CoNi3B2 (Fmm2), density of states near the Fermi level. Want 0.780 states/eV per atom, within 0.005 states/eV per atom. Will scan strain along [001] under uniaxial stress. PBE calculations in VASP 6.6.1. Settings are limited to -3, -1.5, 0, +1.5 and +3 %. Other values cannot be run.

First run at 0 %: 0.726 states/eV per atom. Too low. One run does not show which way to go. Second run at +3 %: 0.777 states/eV per atom. Close enough to 0.780 states/eV per atom. Search done after two runs.